We're searching for the biaxial strain in the (0001) plane that gives Ge2Sb2Te5 (P-3m1) a strain normal to the plane of -1.1 %, plus or minus 0.1 %, by running rev-vdW-DF2 in VASP 6.6.1 at several settings. The set of possible runs is limited to -1, -0.5, +0.5 and +1 %.

At -1 %, the first calculation comes out at 1.0 %.
The current value is too high. It is known that a crystal that is stretched in a plane usually gets thinner across it. Following that, the next setting is -0.5 %, with a result of 0.5 %.
A linear estimate from the last two points puts the target near +1.10 %. So we go to +1 %, the closest available setting, and get -1.0 %.
This is close enough to the target of -1.1 %, and we can stop.

The runs from the steps above are collected in the table below, in order.

```
strain (%)  normal strain (%)
-1                        1.0
-0.5                      0.5
1                        -1.0
```